Searching crystals of space group P4/mmm for a given Fermi velocity

Search among 8 crystals of space group P4/mmm for a Fermi velocity of 7.11 ×10⁵ m/s, within 0.30 ×10⁵ m/s. Each Fermi velocity is calculated separately, with PBE+D3 in CP2K. The table gives the mean atomic mass, known for all candidates.

```
candidate  mean atomic mass (u)
InAs                       94.9
MgCuPCl                    38.6
MgCuPBr                    49.7
PbBi                      208.1
GaAlSb2                    85.1
MgCuPI                     61.4
GaAlAs2                    61.6
GaAlP2                     39.7
```

Earlier results for crystals of space group P4/mmm show a trend. Those with a higher mean atomic mass mostly have a higher Fermi velocity. This guides the choice.

Start with PbBi. Result: 11.90 ×10⁵ m/s. Since the result is too high, the next candidate has a lower mean atomic mass. This is InAs, with 94.9 u. Its result: 10.77 ×10⁵ m/s. The result is above the target. So the next pick is MgCuPCl, with a lower mean atomic mass of 38.6 u. It gives 3.92 ×10⁵ m/s. By a linear estimate the target lies at a mean atomic mass near 64.8 u. Among those left, GaAlAs2 is closest (61.6 u). Its result: 6.95 ×10⁵ m/s. That is close enough to 7.11 ×10⁵ m/s. This crystal is the answer.